A target substitution energy among point defects in crystals that contain copper

The target is a substitution energy of 0.52 eV, with a tolerance of 0.10 eV. We compute candidates from 13 point defects in crystals that contain copper one after the other, using r2SCAN+D3(BJ)-ATM in the unnamed code.

For each candidate, the distance to the site's neighbours is known from earlier calculations. The table lists these values.

<table>
<tr><th>candidate</th><th>crystal structure</th><th>defect</th><th>mean distance to neighbours (Å)</th></tr>
<tr><td>ZnCu2SiS4</td><td>Pmn2_1</td><td>Ge-doped, cell of 32 atoms</td><td>2.2356</td></tr>
<tr><td>Cu3PS4</td><td>Pmn2_1</td><td>Se-doped, cell of 32 atoms</td><td>2.3457</td></tr>
<tr><td>Ca3Zn2Cu2P4</td><td>P-3m1</td><td>Ge-doped, cell of 33 atoms</td><td>2.3695</td></tr>
<tr><td>Cu3PSe4</td><td>I-42m</td><td>Ge-doped, cell of 32 atoms</td><td>2.3822</td></tr>
<tr><td>InCuTe2</td><td>I-42d</td><td>Cd-doped, cell of 32 atoms</td><td>2.8165</td></tr>
<tr><td>Sr2Cu3O5</td><td>Cmmm</td><td>S-doped, cell of 40 atoms</td><td>2.0898</td></tr>
<tr><td>CuAsS</td><td>Pnma</td><td>N-doped, cell of 24 atoms</td><td>1.9221</td></tr>
<tr><td>CuBC4N4</td><td>P-43m</td><td>Cd-doped, cell of 40 atoms</td><td>2.1574</td></tr>
<tr><td>Cu2ZnSnS4</td><td>I-4</td><td>Cd-doped, cell of 32 atoms</td><td>2.4935</td></tr>
<tr><td>ZnCuO2</td><td>P3m1</td><td>N-doped, cell of 36 atoms</td><td>1.9047</td></tr>
<tr><td>CuInS2</td><td>I-42d</td><td>Hf-doped, cell of 32 atoms</td><td>2.4217</td></tr>
<tr><td>CdCu2SnSe4</td><td>I-42m</td><td>Bi-doped, cell of 32 atoms</td><td>2.7544</td></tr>
<tr><td>CdCu2GeS4</td><td>Pmn2_1</td><td>Br-doped, cell of 32 atoms</td><td>2.6501</td></tr>
</table>

Among point defects in crystals that contain copper, a larger distance to the site's neighbours has mostly gone together with a lower substitution energy in earlier results, and the search makes use of this.

We start with Cd-doped Cu2ZnSnS4. The calculation gives 0.39 eV. This is too low, so we take a crystal with a smaller distance to the site's neighbours next: Hf-doped CuInS2, whose distance to the site's neighbours is 2.4217 Å. It gives -0.81 eV. Against the rule of thumb, Hf-doped CuInS2 takes us further from the target, so the distance to the site's neighbours alone does not decide. The search goes on. To raise the result, we pick Cd-doped CuBC4N4, whose distance to the site's neighbours is smaller at 2.1574 Å. The calculation gives 2.31 eV. A straight line through the two latest results points to a distance to the site's neighbours near 2.3090 Å. Of the candidates left, Se-doped Cu3PS4 (2.3457 Å) fits best. It gives 0.57 eV. That is within the tolerance, so the search has found its crystal.